The aim is to find the biaxial strain in the plane normal to [111] at which the shortest interatomic distance of NaF (rock salt) reaches 2.373 Å within 0.002 Å. Each run uses PBE in the unnamed plane-wave code. Only the settings -2.08, -1.67, -1.25, -0.42, 0 and +2.08 % are available for calculation.

Run 1 is at -1.67 % and gives 2.333 Å. The search has so far given a value that is too low. We used the fact that stretching a crystal usually moves its atoms apart to choose the next setting. That setting is -0.42 %. The result is 2.346 Å. A linear estimate gives about +2.18 %. The nearest setting that can be used is +2.08 %. It gives 2.373 Å. This is within the tolerance. The search is complete.